We look for the crystal among 10 crystals of space group R3m that contain phosphorus whose shear modulus is 42.2 GPa, within 0.5 GPa, and calculate the shear modulus of one candidate at a time with PBE in the unnamed code. For each candidate, earlier calculations already provide the mean nearest-neighbour distance. The following table summarises these values.

```json
[
  {"candidate": "GaIn3As2P2", "mean nearest-neighbour distance (Å)": 2.534},
  {"candidate": "Al4SbAsP2", "mean nearest-neighbour distance (Å)": 2.439},
  {"candidate": "Al2AsP", "mean nearest-neighbour distance (Å)": 2.410},
  {"candidate": "Al2Ga3As4P", "mean nearest-neighbour distance (Å)": 2.450},
  {"candidate": "Al2GaIn2P5", "mean nearest-neighbour distance (Å)": 2.417},
  {"candidate": "Al4In4Sb3AsP4", "mean nearest-neighbour distance (Å)": 2.492},
  {"candidate": "InBSbP", "mean nearest-neighbour distance (Å)": 2.209},
  {"candidate": "In4SbAsP2", "mean nearest-neighbour distance (Å)": 2.633},
  {"candidate": "Ti2GaNi2P", "mean nearest-neighbour distance (Å)": 2.386},
  {"candidate": "Ga4SbAsP2", "mean nearest-neighbour distance (Å)": 2.438}
]
```

Earlier results indicate that, within crystals of space group R3m that contain phosphorus, the shear modulus is mostly lower where the mean nearest-neighbour distance is larger. This trend guides the selection.

The search starts with GaIn3As2P2, whose shear modulus comes out at 30.7 GPa.

That is too low, so the next candidate has a smaller mean nearest-neighbour distance: Al2Ga3As4P, at 2.450 Å. It gives 42.0 GPa.

With this result, the search has found the crystal it looks for.